### Finding a crystal with a wanted elastic constant C44 among crystals with the Heusler structure

The question was which of 10 crystals with the Heusler structure has an elastic constant C44 of 54.7 GPa, within 2.0 GPa. The elastic constant C44 had to be calculated with LDA in VASP 6.6.1 for one candidate at a time. For each candidate, the volume per atom has been calculated previously and is given in the following table.

| candidate | volume per atom (Å³) |
|---|---|
| LiAlCu2 | 11.910 |
| AlNi2W | 12.209 |
| MnCo2Ge | 11.023 |
| LiAlAg2 | 14.664 |
| TiNbRu2 | 14.536 |
| Ni2PdSn | 13.218 |
| Mg2CdCu | 16.916 |
| Li2AuPd | 12.715 |
| LiGa2Ir | 13.290 |
| LiAlAu2 | 14.583 |

Earlier results for crystals with the Heusler structure show that those with a larger volume per atom mostly have a lower elastic constant C44. I used this to guide the choice of candidates.

The search began with TiNbRu2, which gave 85.3 GPa.

The result being too high, the next candidate was Mg2CdCu, which has a larger volume per atom (16.916 Å³). It gave 54.6 GPa.

This crystal is therefore the one sought, found after two runs.